# Screening crystals that contain calcium by their formation energy

The target is a formation energy of -0.590 eV/atom, with a tolerance of 0.080 eV/atom. There are 9 crystals that contain calcium to choose from. We calculate them one at a time, with AM05 in SIESTA 5.4.2.

Here are the candidates with their mean atomic mass. These values are known in advance.

```
candidate	structure	mean atomic mass (u)
Ca2SeSO2	R3m	37.2
CaFe2As2	I4/mmm	60.3
Ca3SiS	Pm-3m	36.1
Ca3MgF8	Cmmm	24.7
CsRb4Ca2As3	I4/mmm	78.0
CaCuAs	P6_3/mmc	59.5
Ca3ZnO4	Cmmm	31.2
BaCa3S4	Pm-3m	48.2
CaIn2Sn	P4/mmm	97.1
```

We can use earlier results for crystals that contain calcium. In these, a higher mean atomic mass usually comes with a higher formation energy. So the mean atomic mass helps us choose. We start with BaCa3S4. The calculation gives -2.114 eV/atom. The target is higher than this. We move to a crystal with a higher mean atomic mass. That is CsRb4Ca2As3, at 78.0 u. The result is -0.638 eV/atom. This crystal is the one we wanted. The search ends after two runs.